## Tuning the lattice parameter a of Ni6Cu2PdSn3 (P-3m1) through the pressure

The aim is to find the pressure at which the lattice parameter a of Ni6Cu2PdSn3 (P-3m1) reaches 4.1608 Å, within 0.0030 Å. Calculations with PET-MAD-S 1.6 in UPET 0.3.1 are used to answer this. At settings other than 0, 1.5, 3, 4.5 and 6 GPa, no runs could be done.

The first run, at 4.5 GPa, gives 4.1717 Å.

Up to this point the value was too high. It is known that pressure usually shortens the lattice parameters, so the search moved to 6 GPa and obtained 4.1597 Å. This is within the tolerance, so the search ended after two runs.